The task is to find, among 8 single layers that contain sulfur, one with an electron affinity of 5.158 eV within 0.040 eV. Candidates are calculated one by one with PBEsol in PySCF 2.15.1. The geometries used here had been relaxed with r2SCAN. Earlier calculations give the band gap of each candidate:

| candidate | band gap (eV) |
|---|---|
| Pd2Pt2TeSe4S3 | 1.3 |
| Zr2Se3S | 0.5 |
| Hf2TeSeS2 | 0.5 |
| HfSnS4 | 0.3 |
| HfSeS | 0.9 |
| Pt2SnS6 | 1.6 |
| Sb2AsPS8 | 0.9 |
| Hf4Te3SeS4 | 0.2 |

The search is guided by a trend seen in earlier results for single layers that contain sulfur: where the band gap is larger, the electron affinity is mostly smaller.

The search starts with Pt2SnS6, which gives 4.548 eV.

Since the value lies below the target, Pd2Pt2TeSe4S3 is chosen next for its smaller band gap of 1.3 eV. It yields 4.101 eV.

Against the rule of thumb, Pd2Pt2TeSe4S3 moved the result away from the target. The band gap alone does not decide the outcome. To raise the result, a crystal with a smaller band gap is taken: Zr2Se3S (0.5 eV). Its result is 5.401 eV.

Too high, so the search moves to a larger band gap. The choice is HfSeS, with 0.9 eV, which gives 5.134 eV.

HfSeS meets the target with 5.134 eV, after four runs.